Search among crystals of three elements for a target minimum direct gap

To identify a crystal with a minimum direct gap of 1.07 eV (tolerance 0.10 eV) among 15 crystals of three elements, candidates were calculated sequentially with PBEsol+U in VASP. The crystal structures had been relaxed with PBEsol before these calculations. For all candidates the mean atomic mass is available in advance:

```json
[
  {"candidate": "GaFeO3 (R32)", "mean atomic mass (u)": 34.7},
  {"candidate": "MgTiO3 (Imma)", "mean atomic mass (u)": 24.0},
  {"candidate": "CdTiO3 (Imma)", "mean atomic mass (u)": 41.7},
  {"candidate": "HfSnO4 (P-4m2)", "mean atomic mass (u)": 60.2},
  {"candidate": "ScBiO3 (cubic perovskite)", "mean atomic mass (u)": 60.4},
  {"candidate": "ZnCO3 (R-3c)", "mean atomic mass (u)": 25.1},
  {"candidate": "ZrHfO4 (P2_1/m)", "mean atomic mass (u)": 55.6},
  {"candidate": "Al3NO3 (R-3m)", "mean atomic mass (u)": 20.4},
  {"candidate": "Zn5Te3Se2 (R3m)", "mean atomic mass (u)": 86.8},
  {"candidate": "Zn5Te4Se (I-4)", "mean atomic mass (u)": 91.6},
  {"candidate": "ZrHfO4 (P2/c)", "mean atomic mass (u)": 55.6},
  {"candidate": "WMoO6 (I4/mmm)", "mean atomic mass (u)": 47.0},
  {"candidate": "Cd7Se2S5 (I-4m2)", "mean atomic mass (u)": 78.9},
  {"candidate": "Li2TiO3 (Immm)", "mean atomic mass (u)": 18.3},
  {"candidate": "LiCuS (P4_2/mmc)", "mean atomic mass (u)": 34.2}
]
```

Earlier results for crystals of three elements show that those with a higher mean atomic mass mostly have a smaller minimum direct gap. This guides the choice of candidates.

Starting with GaFeO3, the result is 2.58 eV. Too high. Moving to a higher mean atomic mass, the next run is ScBiO3 (mean atomic mass 60.4 u), with a result of 0.98 eV. This is the required crystal. The search is complete after two runs.